You want to know which of 10 crystals of space group P-3m1 comes to a Debye temperature of 442 K, give or take 10 K. I work through them one at a time with SevenNet-0 in SevenNet. The table below lists the volume per atom of each candidate from earlier calculations.

```json
[
  {"candidate": "ScGa2InO6", "volume per atom (Å³)": 11.7},
  {"candidate": "Mg3P2", "volume per atom (Å³)": 19.6},
  {"candidate": "Nb2VCN2", "volume per atom (Å³)": 10.5},
  {"candidate": "Ce2TeS2", "volume per atom (Å³)": 28.9},
  {"candidate": "Li5Al4", "volume per atom (Å³)": 16.1},
  {"candidate": "HfTi2C3", "volume per atom (Å³)": 11.1},
  {"candidate": "GaInCu2O4", "volume per atom (Å³)": 12.8},
  {"candidate": "Sn3TeSe2", "volume per atom (Å³)": 29.4},
  {"candidate": "VMnAs2", "volume per atom (Å³)": 16.1},
  {"candidate": "Sc3C2I", "volume per atom (Å³)": 16.7}
]
```

I let earlier results for crystals of space group P-3m1 guide the choice. In those, the Debye temperature is mostly lower where the volume per atom is larger.

The first candidate is HfTi2C3, with a Debye temperature of 633 K.

That is too high, so I take a crystal with a larger volume per atom next: Sc3C2I, whose volume per atom is 16.7 Å³. It gives 449 K.

It falls within the tolerance, so this crystal is the one, found after two runs.